Screening crystals with the rock-salt structure that contain nitrogen by elastic constant C44

Target: an elastic constant C44 of 115 GPa, within 5 GPa. Candidates: 11 crystals with the rock-salt structure that contain nitrogen. Method: SevenNet-l3i5 in SevenNet 0.13.0, one calculation per candidate. Each candidate's formation energy is available from earlier work, summarised here:

| candidate | formation energy (eV/atom) |
|---|---|
| InN | 0.26 |
| ScN | −1.96 |
| VN | −1.00 |
| YN | −1.72 |
| LaN | −1.37 |
| TmN | −1.86 |
| NbN | −0.90 |
| TiN | −1.78 |
| ZrN | −1.72 |
| AlN | −1.28 |
| HfN | −1.79 |

Among crystals with the rock-salt structure that contain nitrogen, a higher formation energy has mostly gone with a lower elastic constant C44 in earlier results. That is used here to pick candidates.

1. The search opens with VN, and the result is 7 GPa.
2. Below target. Next is ScN, chosen for its lower formation energy (−1.96 eV/atom), and it gives 146 GPa.
3. The result is above the target. Moving to a higher formation energy, we try YN (−1.72 eV/atom), which gives 112 GPa.

This crystal fits the target, and the search ends here.